The question here is at which share of Zr replaced by Ag the gap between filled and empty levels of ZrO2 (P4_2/nmc) reaches 0.49 eV, within 0.03 eV. Calculations with r2SCAN in VASP 6.6.1 are used to answer it. Calculations are available only at the following settings: 0, 6.25, 12.5 and 25 %.

A first calculation at 12.5 % yields 0.41 eV. The value is too low, and the direction to move is not yet known, so a second run follows at 25 %. It yields 0.00 eV. Since that step took us further from the target, we turn round and try 0 %. It yields 4.57 eV. The target lies between the results at 0 % and 12.5 %, so we try 6.25 %, which lies between them. It gives 0.48 eV. That is close enough to the target of 0.49 eV, and the search stops. Exactly 0.49 eV would correspond, by interpolation between the runs, to about 6.23 %.